The goal is a Fermi velocity of 4.436 ×10⁵ m/s for TiSe2 (CdI2 type), give or take 0.030 ×10⁵ m/s. The question is what biaxial strain in the (0001) plane gets there. We use LDA calculations in CP2K 2026.2 to find out. Runs were possible at a fixed set of settings only. These were -1.5, -0.75, 0, +0.75 and +1.5 %.

A first calculation at −0.75 % gives 4.580 ×10⁵ m/s. That is too high. One run does not show which way to go, so we try 0 %. It gives 4.422 ×10⁵ m/s. The value is within the tolerance. No further runs are needed.